## Which biaxial strain in its plane gives the wanted minimum direct gap for Mo2Te3S (single layer)

At which biaxial strain in its plane does the minimum direct gap of Mo2Te3S (single layer) equal 0.956 eV, within 0.040 eV? Calculations with PBEsol in VASP settle it. The search is limited to 0, +1.2, +2.4 and +4.8 %. Runs cannot be made at any other setting.

The first run is at 0 %. It gives 1.216 eV.

No setting lies past the one used first. That first value was too high. The search can therefore move in one direction only. It moves to +1.2 %, which gives 1.138 eV.

The last two runs suggest, on a straight line, a setting of about +4.0 %. The nearest available one is +4.8 %. At +4.8 %, the value is 0.856 eV.

The last two runs define a straight line. It meets the target near +3.5 %. The run is made at +2.4 %, the nearest setting, and gives 1.041 eV.

The target, 0.956 eV, sits between two neighbouring settings. These are +2.4 % and +4.8 %. Each result is outside the tolerance. +2.4 % gives the nearer value, 1.041 eV. Interpolating between them gives roughly +3.5 %.

All runs are collected below. The order is the order of calculation.

```
strain (%),minimum direct gap (eV)
0,1.216
1.2,1.138
4.8,0.856
2.4,1.041
```